I ask which of 13 crystals of three elements has an effective hole mass of 1.03 mₑ, within 0.04 mₑ, and calculate the effective hole mass for one candidate at a time with r2SCAN+D3(BJ) in VASP.

Earlier calculations give the following values of minimum direct gap for the candidates.

```
candidate   structure  minimum direct gap (eV)
H8C16S3    P2_12_12_1                    3.063
AlSbAs2        Pmn2_1                    1.124
Al4SbAs3        P-43m                    1.069
Mo4SeS7            Cm                    1.541
AlB3N4          P-6m2                    3.072
SbPO4          P2_1/m                    5.003
Al2PN           P-6m2                    1.664
Al8Se5S3           Cm                    1.748
W3MoS8            R3m                    1.858
CdSnO2         P4/nmm                    1.333
HfSn2S6         P-3m1                    2.029
GaIn3S4          P3m1                    1.284
GaInSe2         P-6m2                    1.013
```

Among crystals of three elements, a larger minimum direct gap has mostly gone with a larger effective hole mass in earlier results. I let this guide which candidate to try. Al8Se5S3 comes first and gives 0.60 mₑ. Since the result lies below the target, I choose a candidate with a larger minimum direct gap. It is HfSn2S6 (2.029 eV), and the result is 1.06 mₑ. With this result the crystal matches the target, and I stop.